I want to find the biaxial strain in the (001) plane at which SiGeO4 (I4_1md) has a volume per atom of 8.51 Å³, within 0.01 Å³. For this I use PBEsol in VASP. My calculations are limited to the following settings: -1, -0.5, 0, +0.5 and +1 %.

The first run, at -0.5 %, gives 8.57 Å³.

The current result is too high. I use the fact that stretching a crystal usually gives it more volume, so -1 % is the natural next step. It gives 8.51 Å³.

That meets the target 8.51 Å³ within the tolerance, and I stop.